We seek, among 9 crystals that contain yttrium, a crystal with a band gap of 1.4 eV. A deviation of 0.2 eV is accepted. Each candidate is calculated separately with RPBE, using Quantum ESPRESSO. For every candidate, the mean atomic mass is already known. The table lists it.

| candidate | structure | mean atomic mass (u) |
|---|---|---|
| YTaO4 | P-4m2 | 55.64 |
| NaYO2 | I4_1/amd | 35.97 |
| YAlN2 | R-3m | 35.98 |
| YPt2 | cubic Laves | 159.69 |
| Y2Mg3As4 | P-43m | 61.16 |
| Y2TeO2 | I4/mmm | 67.48 |
| YAl2InN4 | P-42m | 39.21 |
| YScAl2O6 | R32 | 28.38 |
| YScN2 | P4/mmm | 40.47 |

We draw on earlier results for crystals that contain yttrium. In these, a higher mean atomic mass usually comes with a smaller band gap. The search is guided accordingly. A first calculation, for YScN2, gives a band gap of 0.2 eV. Too low. We move to a lower mean atomic mass and select NaYO2, with 35.97 u. There the value is 4.3 eV. This is too high. The next candidate should have a higher mean atomic mass. We take YAl2InN4, with a mean atomic mass of 39.21 u. It gives 1.3 eV. The result matches the target of 1.4 eV. This crystal is the one sought.